**Mo2SeS3 (P2_1/m): the biaxial strain in the (001) plane for a given mean nearest-neighbour distance**

This search looks for the biaxial strain in the (001) plane that gives Mo2SeS3 (P2_1/m) a mean nearest-neighbour distance of 2.410 Å ± 0.002 Å. The runs are made with PET-OMat-S+D3(BJ) in UPET. The available settings are limited to -2.4, -1.2, 0, +1.2 and +2.4 %.

The search begins at 0 %, which gives 2.418 Å. So far the value is too high. It is known that stretching a crystal usually moves its atoms apart. This points to -2.4 % as the next setting. The result is 2.403 Å.

A straight line through the last two runs reaches the target near -1.3 %. The nearest available setting is -1.2 %, which gives 2.410 Å. This is within the tolerance of the target. The search ends with three runs in total.